Among 12 crystals that contain gallium, I looked for one with a density of 2.39 g/cm³, within 0.10 g/cm³. I calculated the density with PBE in the unnamed code, one candidate at a time.

The table below gives the known mean atomic mass of every candidate.

```
candidate  structure  mean atomic mass (u)
ScGa3N2         P4mm                    47
GaSb4         P4/mmm                   111
Li2GaC6        F-43m                    17
Ga6H              R3                    60
AlGa3Sb4        P3m1                    90
TiGa3Se2      P4/mmm                    69
Ga2GeSe3        I4mm                    75
GaC2          P4/nmm                    31
Al2GaP2         P4mm                    37
Al5GaAs6          P1                    55
Ga2SnSe4       P-3m1                    82
GaSe4          Im-3m                    77
```

Earlier results show that, among crystals that contain gallium, a higher mean atomic mass mostly goes with a higher density. This guided which candidate I tried next.

First I calculated GaC2 and got 4.66 g/cm³.

To bring the value down, I turned to a crystal with a lower mean atomic mass. That was Li2GaC6, at 17 u, which gave 2.39 g/cm³.

This crystal is the one I was looking for, so the search ends here.